Finding the pressure that gives KCuH2O2 (C2) the wanted density

For KCuH2O2 (C2), we search for the pressure that gives a density of 2.89 g/cm³ within 0.08 g/cm³, calculating each setting with PBEsol in Quantum ESPRESSO. Keep in mind that calculations are available only at 0, 2.5, 5 and 10 GPa, so the answer has to be one of these settings.

The calculation at 0 GPa comes out at 2.75 g/cm³. So far the result is too low. Recall that pressure raises the density. Following that, we try 2.5 GPa next and obtain 3.14 g/cm³. Neither 0 GPa nor 2.5 GPa gives a result within the tolerance, although the target of 2.89 g/cm³ lies between them and they are adjacent settings. The closest result is the one for 0 GPa, namely 2.75 g/cm³. A straight-line estimate between the two places the target at about 0.9 GPa.